The aim is to find the pressure that brings the density of CsPb2Cl5 (I4/mcm) to 5.645 g/cm³ with a tolerance of 0.040 g/cm³. Calculations are carried out at the SevenNet-0+D3(BJ) level in SevenNet 0.13.0. The settings considered here are limited to 0, 1, 2 and 3 GPa.

The first calculation, at 0 GPa, gives 4.928 g/cm³.

The present value is too low. Because pressure raises the density, the appropriate next setting is 1 GPa, and this yields 5.211 g/cm³.

A straight line through the last two runs reaches the target at approximately 2.5 GPa. The nearest available setting, 3 GPa, gives 5.652 g/cm³.

As this matches 5.645 g/cm³ within the tolerance, the procedure is complete after three runs.